**Screening of crystals of space group P3m1 that contain phosphorus for a target volume per atom**

The question addressed is which of 12 crystals of space group P3m1 that contain phosphorus has a volume per atom of 20.22 Å³, within 0.60 Å³. The volume per atom is calculated one candidate at a time with PBEsol in SIESTA 5.4.2. For all candidates, the mean atomic mass is known in advance. The values are given in the following table.

| candidate | mean atomic mass (u) |
|---|---|
| AlGa2SbP2 | 58.4 |
| GaAlP2 | 39.7 |
| Al3As2P | 43.6 |
| Al3Sb2P | 59.2 |
| Ga2InP3 | 57.9 |
| Ga2InBi2P | 117.2 |
| Al6As5P | 47.3 |
| In6As5P | 91.2 |
| Ga3SbAsP | 72.8 |
| Ga6As5P | 68.7 |
| MnMoAsP | 64.2 |
| B2PN | 16.7 |

In choosing candidates, use is made of earlier results for crystals of space group P3m1 that contain phosphorus, in which a larger volume per atom was mostly found where the mean atomic mass was higher.

A first calculation was made for In6As5P, giving 28.25 Å³.

That is too high, so the next candidate should have a lower mean atomic mass: Ga2InP3, with a mean atomic mass of 57.9 u. It gives 22.24 Å³.

According to a straight line through the last two results, a mean atomic mass of about 46.7 u is needed. The nearest remaining candidate, Al6As5P (47.3 u), gave 22.83 Å³.

Contrary to the rule of thumb, Al6As5P gave a value further from the target, which shows that the mean atomic mass does not decide the matter alone. The search was then continued. Since the result was too high, GaAlP2 was chosen next for its lower mean atomic mass of 39.7 u. A value of 20.61 Å³ was obtained.

This crystal is therefore taken to be the one sought, and the search is concluded after four runs.